The search seeks, among 13 crystals of space group R3, one with a maximum zone-centre phonon frequency without LO shift of 1277.8 cm⁻¹ to within 40.0 cm⁻¹, calculating each candidate in turn with PET-MAD-S 1.6+D3(BJ) in UPET 0.3.1. The mean atomic mass of each candidate is already known:

| candidate | mean atomic mass (u) |
|---|---|
| Al3Ga3WO12 | 35 |
| Ru4Si3Ge | 70 |
| SiBPN4 | 18 |
| InSbI6 | 125 |
| Hg3SeS2 | 124 |
| NaLiHfMoO6 | 40 |
| Li2BiSbO6 | 44 |
| ZnGeBr6 | 77 |
| KV2HO6 | 24 |
| Ru4Ge3Sn | 93 |
| Li2VBiO6 | 37 |
| ZrHfTiS6 | 57 |
| Ru4SiGe3 | 81 |

Earlier results for crystals of space group R3 show that those with a higher mean atomic mass mostly have a lower maximum zone-centre phonon frequency without LO shift, which guides the choice of candidates.

The first candidate, ZrHfTiS6, gives a maximum zone-centre phonon frequency without LO shift of 344.0 cm⁻¹.

To raise the result, SiBPN4, with a lower mean atomic mass of 18 u, is calculated next: 1396.6 cm⁻¹.

From the last two results, a linear estimate gives a mean atomic mass of about 22 u. The closest candidate left is KV2HO6 (24 u), which gives 1262.6 cm⁻¹.

It is thus the crystal sought, found after three runs.